## Candidates from crystals with the cubic perovskite structure that contain fluorine for a given minimum direct gap

Target: a minimum direct gap of 8.569 eV, within 0.300 eV, for one of 10 crystals with the cubic perovskite structure that contain fluorine. Calculations are done one at a time with r2SCAN in GPAW. Listed here: volume per atom for every candidate, taken from earlier calculations.

| candidate | volume per atom (Å³) |
|---|---|
| RbMgF3 | 13.42 |
| CsSnF3 | 21.28 |
| CsMgF3 | 14.82 |
| KMgF3 | 12.63 |
| KCdF3 | 16.88 |
| BaLiF3 | 12.78 |
| CsSrF3 | 21.79 |
| BaNaF3 | 15.01 |
| TlSnF3 | 20.15 |
| CsPbF3 | 22.59 |

Among crystals with the cubic perovskite structure that contain fluorine, a larger volume per atom mostly goes with a smaller minimum direct gap, according to earlier results. The choice follows this.

1. Starting with TlSnF3, the minimum direct gap comes out at 1.719 eV.
2. The result lies below the target. The next candidate therefore has a smaller volume per atom: KMgF3, at 12.63 Å³, which gives 8.611 eV.

This crystal fits the target, and the search ends after two runs.